Search over pressure for a specified density of CsLuTi2O6 (Amm2)

At what pressure does CsLuTi2O6 (Amm2) have a density of 6.85 g/cm³, within 0.02 g/cm³? This is determined by calculation, using r2SCAN in VASP 6.6.1. Only the settings 0, 1.5, 3, 4.5 and 6 GPa are available for calculation.

The initial run was made at 0 GPa and gave 6.50 g/cm³. Because pressure raises the density, a value that is too low points towards 3 GPa. That setting is run next and yields 6.71 g/cm³. The last two runs, joined by a straight line, point to about 5.0 GPa. The run at 4.5 GPa, the nearest available, gives 6.79 g/cm³. A straight line through the last two runs reaches the target at about 5.6 GPa. The nearest available setting is 6 GPa, which gives 6.86 g/cm³. The result is within tolerance of the target of 6.85 g/cm³, and the search closes here.